**Number of layers required for a target electron affinity in As2Se3 (C2/m)**

This search determines the number of layers that gives As2Se3 (C2/m) an electron affinity of 4.509 eV within 0.005 eV. Each run is an SCAN calculation in VASP 6.6.1. Geometries come from a prior relaxation with PBE+D3(BJ). No runs can be made at settings other than 1, 2, 3 and 4 layers.

Starting at 4 layers, the result is 4.523 eV. The first run used the setting at one end of the range. Its value was too high. Only settings on one side are left, so 3 layers is next. It gives 4.506 eV. The result lies close enough to the target of 4.509 eV, so no further run is needed.